At which thickness of a hydrogen-capped film with (11-20) faces does the band gap of SiGe (wurtzite) come to 1.649 eV, within 0.090 eV? This is determined here with r2SCAN calculations carried out in VASP 6.6.1. It should be kept in mind that the runs are restricted to the settings 3.9, 5.9, 7.8 and 9.8 Å.

The search begins at 7.8 Å, where the result is 1.970 eV.

The value lies above the target. Since one run alone does not indicate the direction to take, a second calculation is done at 5.9 Å, which gives 2.463 eV.

The last step went in the wrong direction, so the next run is made on the other side, at 9.8 Å. It gives 1.588 eV.

This result lies close enough to the target, so no further runs are needed.